Using SIESTA 5.4.2 with LDA, the formation energy is calculated for one candidate at a time, to find which of 13 crystals that contain aluminium has a value of -2.0580 eV/atom, within 0.1000 eV/atom.

The following table shows the mean nearest-neighbour distance of the candidates, which is known from earlier calculations.

\begin{tabular}{lr}
\hline
candidate & mean nearest-neighbour distance (Å) \\
\hline
ScAl3O6 (R3) & 1.872 \\
AlH3 (R-3c) & 1.732 \\
Ti2Al (P6\_3/mmc) & 2.627 \\
Al4Co2PtRu (Cmmm) & 2.489 \\
TaAl (R-3m) & 2.844 \\
TiAlMoC (P-3m1) & 2.252 \\
ScAlAg2 (Heusler) & 2.789 \\
Al3GaO6 (R3) & 1.857 \\
BaHfAl2O6 (P4/mmm) & 1.973 \\
Ti4AlN3 (P6\_3/mmc) & 2.153 \\
AlIn4Sb3As2 (R3m) & 2.666 \\
AlIn3As4 (Pm) & 2.536 \\
Al4As3P (P-43m) & 2.403 \\
\hline
\end{tabular}

For crystals that contain aluminium, previous calculations suggest that a larger mean nearest-neighbour distance usually goes together with a higher formation energy. The search made use of this trend.

The search starts with TaAl, which gives -0.0547 eV/atom. The result lies above the target, so TiAlMoC is tried next, as its mean nearest-neighbour distance is smaller (2.252 Å). It gives -0.5373 eV/atom. This is too high, so the next candidate has a smaller mean nearest-neighbour distance: Al3GaO6, with 1.857 Å. It gives -3.3087 eV/atom. The last two results give a straight line. The target lies at a mean nearest-neighbour distance of about 2.035 Å. Of the candidates left, BaHfAl2O6 is closest (1.973 Å). It gives -3.4171 eV/atom. The result for BaHfAl2O6 does not follow the rule of thumb and lies further from the target. This means that other things besides the mean nearest-neighbour distance play a part, and the search goes on. Since the result is below the target, a crystal with a larger mean nearest-neighbour distance is chosen next. This is Ti4AlN3, whose mean nearest-neighbour distance is 2.153 Å, and it gives -2.0150 eV/atom. The result is within the tolerance, which means this crystal is the answer, found after five runs.